This search looks among 12 crystals of space group R-3m that contain oxygen for one whose density equals 8.5 g/cm³, within 0.2 g/cm³. Candidates are calculated one after the other with r2SCAN in the unnamed code. The mean atomic mass of each candidate is already known and is listed below.

| candidate | mean atomic mass (u) |
|---|---|
| LiTiO2 | 21.7 |
| Zn2GaIn3O8 | 48.1 |
| CuAuO2 | 73.1 |
| Hf4C3O | 95.7 |
| Sr3V2O8 | 37.9 |
| Ni3Sn2O2 | 63.6 |
| Mn4C3O | 34.0 |
| Zr4C3O | 52.1 |
| GaCuO2 | 41.3 |
| VPbO2 | 72.5 |
| V4C3O | 32.0 |
| Rb2Sn2O3 | 65.2 |

Among crystals of space group R-3m that contain oxygen, a higher mean atomic mass has mostly gone with a higher density in earlier results. This trend guides the choice of candidates. The first crystal to be calculated is Rb2Sn2O3, and the result is 4.6 g/cm³. To bring the value up, the next candidate should have a higher mean atomic mass. The choice is Hf4C3O, at 95.7 u, which gives 12.8 g/cm³. By a straight line through the two latest results, the target lies near a mean atomic mass of 79.7 u. So next is CuAuO2, at 73.1 u: 8.6 g/cm³. This value matches 8.5 g/cm³ within the tolerance, so this crystal is the one that was looked for.